Finding the biaxial strain in the (0001) plane at which Se (P3_121) reaches a chosen minimum direct gap

This section shows how the biaxial strain in the (0001) plane needed for a minimum direct gap of 0.756 eV in Se (P3_121) can be found by calculation. We accept a deviation of 0.020 eV and use PBE+D3(BJ) in CP2K 2026.2. It should be kept in mind that runs are possible at 0, +1.5, +3 and +4.5 % and at no other settings.

At +1.5 %, the calculated value is 0.610 eV.

We are below the target, and from one result we cannot yet tell the direction. We therefore calculate at +3 % as well, with the result 0.752 eV. This lies within the tolerance, and we stop the search at this point.